### Volume per atom of ZnGeP2 (I-42d) as a function of biaxial strain in the (110) plane

Using PBEsol in the unnamed plane-wave code, runs at several settings of the biaxial strain in the (110) plane are made until the volume per atom of ZnGeP2 (I-42d) lies within 0.030 Å³ of 19.568 Å³. Calculations are available only at -1, -0.5, 0, +0.5 and +1 %.

The first run, at 0 %, gives 19.693 Å³. The value so far is too high. Since stretching a crystal usually gives it more volume, the next setting is -1 %, which gives 19.414 Å³. A straight line through the two latest runs meets the target at roughly -0.45 %. The next run is therefore at -0.5 %, the nearest available setting, giving 19.552 Å³. With this result inside the tolerance, the search is complete after three runs.

Each run described above appears in the table below, in the order in which it was made.

| strain (%) | volume per atom (Å³) |
|---|---|
| 0 | 19.693 |
| -1 | 19.414 |
| -0.5 | 19.552 |